### Matching a set formation energy among crystals that contain scandium

Using PBEsol in VASP 6.6.1, candidates from 12 crystals that contain scandium are calculated one after another until one has a formation energy of -1.45 eV/atom, within 0.10 eV/atom.

The table lists the mean nearest-neighbour distance of every candidate, taken from earlier calculations.

```
candidate,mean nearest-neighbour distance (Å)
Sc2GaInO6 (Cm),1.997
Sc2O3 (Fdd2),2.061
ScGa2In3As6 (Cm),2.526
Y2Sc3AlN6 (C2/m),2.215
ScAl2GaN4 (R3m),2.084
CsRbNaScF6 (F-43m),2.264
YScGe (I4/mmm),2.919
YScAl2P4 (R-3m),2.575
YSc2InN4 (C2/m),2.272
ScTaCdAs (Pmmn),2.604
YSc2InN4 (Cm),2.273
CsScSe2 (R-3m),2.919
```

Among crystals that contain scandium, a larger mean nearest-neighbour distance has mostly gone with a higher formation energy in earlier results, and the choice follows this.

ScGa2In3As6 is run first and yields -0.30 eV/atom.

That is too high, so a crystal with a smaller mean nearest-neighbour distance is next: CsRbNaScF6, at 2.264 Å. It gives -3.33 eV/atom.

Too low, so next is YSc2InN4 (Cm), with its larger mean nearest-neighbour distance (2.273 Å). It comes out at -1.43 eV/atom.

That matches the target of -1.45 eV/atom, so this is the crystal sought. The search ends after three runs.